### Screening of crystals of space group R3 for a given shear modulus

We screen 13 crystals of space group R3 for a shear modulus of 101.10 GPa, with a tolerance of 3.00 GPa. Each calculation uses PET-OMat-S in UPET and treats a single candidate. Known values of the volume per atom, from earlier calculations, are listed for each candidate in the table.

| candidate | volume per atom (Å³) |
|---|---|
| ScTi2BiO6 | 11.96 |
| Co3IrSi3Ge | 12.01 |
| Ir3RuSn4 | 17.79 |
| Pt4Bi3Sb5 | 24.56 |
| NaLiHfWO6 | 11.85 |
| Ti2FeNiO6 | 10.64 |
| Fe3SeO6 | 11.31 |
| CrCo3Si4 | 11.30 |
| CrIr3Si4 | 13.62 |
| Al2Ga3InN6 | 11.99 |
| Al4NiCu3 | 13.21 |
| Fe3RuSi4 | 11.62 |
| ZrHfMo4N6 | 10.76 |

Previous results on crystals of space group R3 indicate that the shear modulus is mostly lower where the volume per atom is larger. The search relies on this trend. We start with Pt4Bi3Sb5, which gives 38.53 GPa. The value lies below the target, so we move to a smaller volume per atom. Ir3RuSn4 has 17.79 Å³ and gives 49.46 GPa. This falls short of the target. The next candidate has a smaller volume per atom. We choose Al2Ga3InN6, with 11.99 Å³, which yields 102.09 GPa. The target, 101.10 GPa, is thus met by this crystal. In total the search took three runs.